At which biaxial strain in the (0001) plane does the mean nearest-neighbour distance of La2TiZnO6 (R-3) reach 2.027 Å, within 0.001 Å? Calculations with PBEsol in VASP 6.6.1 answer this. Runs can only be done at -3, -2, -1 and 0 %. Nothing in between is available.

The search begins at −3 %, with a result of 2.019 Å.

So far the result is too low. It is known that stretching a crystal usually moves its atoms apart. This points to −1 % as the next setting, and it gives 2.036 Å.

A straight line through the last two runs reaches the target at about −2.1 %. The nearest available setting is −2 %, which gives 2.027 Å.

This meets the tolerance, which ends the search after three runs.